Controlling the phonon-limited electron mobility at 300 K across the stress of MgS (rock salt) by strain along [001] under uniaxial stress

The question is at which strain along [001] under uniaxial stress the phonon-limited electron mobility at 300 K across the stress of MgS (rock salt) reaches 132.2 cm²/(V s), within 1.0 cm²/(V s). Calculations with PBEsol in Quantum ESPRESSO 7.5 answer it. Mobilities combine HSE06 bands (VASP) with GGA electron–phonon couplings (Quantum ESPRESSO). Calculations are available only at 0, +1, +2 and +3 %, so the answer must be chosen from these settings.

The search begins at 0 % with a value of 138.4 cm²/(V s). The opening run, at the outermost setting, returned a value that is too high. The remaining candidates all lie on one side of it, so +2 % follows, with a result of 124.8 cm²/(V s). The last two points, joined by a straight line, meet the target at roughly +0.9 %. The closest available setting is +1 %, with a result of 132.1 cm²/(V s). The result is within the tolerance, which ends the search after three runs.